Searching crystals of space group C2/m for a wanted effective hole mass

The task was to find a crystal with an effective hole mass of 1.2 mₑ, within 0.1 mₑ, among 15 crystals of space group C2/m. Calculations used PBE in Quantum ESPRESSO 7.5, one crystal after another. We started from earlier results. The table gives the band gap for each candidate.

| candidate | band gap (eV) |
|---|---|
| Sc2Al2InN5 | 1.217 |
| MgBiSbSe4 | 1.020 |
| Mg3Sn2PbSe6 | 0.553 |
| Sn3Pb4Te7 | 0.370 |
| MgPbC2N4 | 0.984 |
| MgSnC2N4 | 0.527 |
| K4AgAuSb2 | 1.075 |
| Rb2MoO4 | 4.353 |
| Lu2Si2O7 | 4.902 |
| Sc5In2N7 | 0.699 |
| La4SeSO4 | 2.739 |
| Mg4ZnSe5 | 1.011 |
| Li2ZrNiO4 | 1.178 |
| Cd2SeSO8 | 1.995 |
| TiO2 | 2.772 |

For crystals of space group C2/m, earlier data linked band gap and effective hole mass. A larger band gap mostly came with a larger effective hole mass. That guided which candidate we tried. We started with Sc2Al2InN5. It gave 0.5 mₑ. The value fell short, so we moved to a larger band gap. La4SeSO4, at 2.739 eV, gave 1.2 mₑ. This was the one. It met the target of 1.2 mₑ, and the search ended after two runs.